Which of the crystals that contain caesium has the wanted volume per atom

Calculations with SevenNet-0 in SevenNet are used, one candidate at a time, to find which of 8 crystals that contain caesium reaches a volume per atom of 19.006 Å³, allowing 0.400 Å³. The mean atomic mass of every candidate is already known and is listed below.

\begin{tabular}{lrr}
\hline
candidate & structure & mean atomic mass (u) \\
\hline
CsBiF6 & R-3 & 56.98 \\
CsCdF3 & cubic perovskite & 60.46 \\
CsK3P2O6F2 & Pmn2\_1 & 31.87 \\
CsNaF2 & R-3m & 48.47 \\
Cs2LiInBr6 & Fm-3m & 86.70 \\
CsRbGeF6 & F-43m & 45.00 \\
CsCSN & Pnma & 47.75 \\
CsCu2Cl3 & Cmcm & 61.06 \\
\hline
\end{tabular}

Earlier results for crystals that contain caesium show that those with a higher mean atomic mass mostly have a larger volume per atom, and this guides the choice of candidates.

The search opens with CsCSN, for which the result is 28.165 Å³. That is too high, so a crystal with a lower mean atomic mass is chosen next: CsK3P2O6F2, whose mean atomic mass is 31.87 u. It gives 18.741 Å³. With this the result falls inside the tolerance, which identifies the crystal that was looked for.